This report tracks a search among 10 crystals with the rock-salt structure for a lattice parameter a of 5.2884 Å within 0.0300 Å, using SCAN in GPAW 26.7.0, one candidate per run.

The mean atomic mass is available for all candidates:

```
candidate  mean atomic mass (u)
GeTe                     100.11
GeS                       52.34
NaCl                      29.22
ScSe                      61.96
InAs                      94.87
HfC                       95.25
YS                        60.48
GeSe                      75.80
KF                        29.05
CdTe                     120.00
```

The choice is guided by earlier results for crystals with the rock-salt structure: there, a higher mean atomic mass mostly means a larger lattice parameter a.

We start with CdTe. Its lattice parameter a comes out as 6.0461 Å. Too high. We move to a lower mean atomic mass and take ScSe (61.96 u), which gives 5.4600 Å. A straight line through the last two results puts the target at a mean atomic mass of about 44.97 u. Of the remaining candidates, GeS comes nearest (52.34 u) and gives 5.3842 Å. Above target. The next candidate, NaCl, has a lower mean atomic mass of 29.22 u and gives 5.5790 Å. Contrary to the rule of thumb, NaCl moved the result away from the target. Mean atomic mass alone does not decide it, and we go on. Since the value is too high, we pick KF, whose mean atomic mass is lower at 29.05 u. The result is 5.2793 Å. This crystal is therefore the one looked for. Search complete after five runs.